At which pressure does HfPbSO2 (Pmm2) reach a minimum direct gap of 1.65 eV, within 0.02 eV? I worked this out with HSE06@PBE calculations in GPAW. For the geometries, I used structures relaxed with PBEsol. The setup allows runs at 0, 4, 8, 12 and 16 GPa, but not at any other setting.

At 0 GPa, the first result was 1.99 eV. After the first result came back too high at an end of the range, the search could only go one way. 4 GPa was next in line and returned 1.91 eV.

A linear estimate from the last two runs gives about 17.0 GPa. Running at 16 GPa, the nearest setting available, gave 1.66 eV. Since that falls inside the tolerance, no further runs were needed. In total it took three runs.